Of 12 crystals that contain zirconium, one is sought whose formation energy comes to -1.617 eV/atom, within 0.100 eV/atom. Each candidate is calculated in turn with PBE in the unnamed code. The table gives the mean nearest-neighbour distance of the candidates, known from earlier calculations.

| candidate | mean nearest-neighbour distance (Å) |
|---|---|
| ZrTi3Si4 (Pm) | 2.518 |
| ZrNbPb2O6 (P4/mmm) | 2.222 |
| ZrGeO3 (cubic perovskite) | 2.236 |
| ZrCdSeC (P3m1) | 2.233 |
| Zr4C3N (Pm-3m) | 2.340 |
| ZrHfSiGe (Pmma) | 2.740 |
| Zr5C2N3 (R-3m) | 2.308 |
| Ba4Zr5PbO15 (Cmmm) | 2.281 |
| LiZrNbCo (Pmm2) | 2.601 |
| KLaZrTiO6 (P2/m) | 2.134 |
| Zr2Hf2CN3 (Cmmm) | 2.291 |
| Zr3HfS8 (Pmm2) | 2.547 |

Among crystals that contain zirconium, a larger mean nearest-neighbour distance has mostly gone with a higher formation energy in earlier results, and the search uses this as a guide. Starting with Zr4C3N, the result is -1.168 eV/atom. The value is too high. With a smaller mean nearest-neighbour distance of 2.281 Å, Ba4Zr5PbO15 is next and gives -3.112 eV/atom. The last two results, joined by a straight line, call for a mean nearest-neighbour distance near 2.326 Å. Among those left, Zr5C2N3 (2.308 Å) is closest. It gives -1.448 eV/atom. The result is too high. A crystal with a smaller mean nearest-neighbour distance follows, Zr2Hf2CN3 at 2.291 Å, and gives -1.556 eV/atom. This is the crystal that was looked for, and the search stops here.